### Which share of Ge replaced by Si yields the wanted mean nearest-neighbour distance for PdPtGe2 (Pmc2_1)

The mean nearest-neighbour distance of PdPtGe2 (Pmc2_1) should come to 2.44 Å, within 0.01 Å. The share of Ge replaced by Si that achieves this is sought with MACE-MPA-0 in MACE. At 0, 25, 50, 75 and 100 % a run is possible, and at no other setting.

The first run, at 75 %, gives 2.46 Å. Too high so far. With a single point the direction is unknown, so 100 % is tried next, giving 2.44 Å. That is within the tolerance of the target, so the search ends.